### Locating a target electronic permittivity for ZrO2 (P4_2/nmc) by varying the biaxial strain in the (110) plane

At what biaxial strain in the (110) plane does the electronic permittivity of ZrO2 (P4_2/nmc) come to 5.651, within a tolerance of 0.005? This is settled by calculations at the PBEsol level in VASP 6.6.1. Calculations are, however, available only at -2, -1, 0, +1 and +2 %, so the answer must be drawn from these settings alone.

At 0 %, the calculation yields 5.594. To learn how the value responds, a second calculation is carried out at +1 %, the first having come out too low. It yields 5.571.

Taking the last two results to lie on a straight line gives an estimate of about -2.5 %, and the run is made at the nearest available setting, -2 %. It gives 5.652. The result lies within the tolerance, so no further runs are needed.